### Adjusting pressure to reach a set density for LiCl (rock salt)

Objective: a density of 2.337 g/cm³ ± 0.010 g/cm³ for LiCl (rock salt), reached by adjusting the pressure. Method: revPBE+D3(BJ), run in CP2K. Only 0, 1.5, 3, 4.5 and 6 GPa are available as settings for the runs.

Run 1 at 4.5 GPa: 2.479 g/cm³. Status: the value is too high. It is known that pressure raises the density. Setting 3 GPa lies on the side this indicates, and its result is 2.411 g/cm³. The last two runs, joined by a straight line, point to roughly 1.4 GPa. Run at 1.5 GPa: 2.338 g/cm³. The search ends here, since the result is close enough to the target. Total: three runs.

All runs from this section are given below in order of execution.

| pressure (GPa) | density (g/cm³) |
|---|---|
| 4.5 | 2.479 |
| 3 | 2.411 |
| 1.5 | 2.338 |